### TiMo2 (Fmmm): setting the mean nearest-neighbour distance by biaxial strain in the (010) plane

Calculations in LAMMPS with EAM are used here. They should find the biaxial strain in the (010) plane at which TiMo2 (Fmmm) reaches a mean nearest-neighbour distance of 2.7148 Å, within 0.0010 Å. The choice of settings is fixed. Calculations can be done at 0, +0.5, +1 and +1.5 %, and at no other values.

The first run, at +1 %, gives 2.7280 Å. Our value is too high. Because stretching a crystal usually moves its atoms apart, the search moves toward +0.5 %. That run gives 2.7211 Å.

By a straight line through the last two points, the target lies at about +0.04 %. The run at 0 %, the nearest setting, gives 2.7142 Å. The result matches 2.7148 Å within the tolerance. We stop here.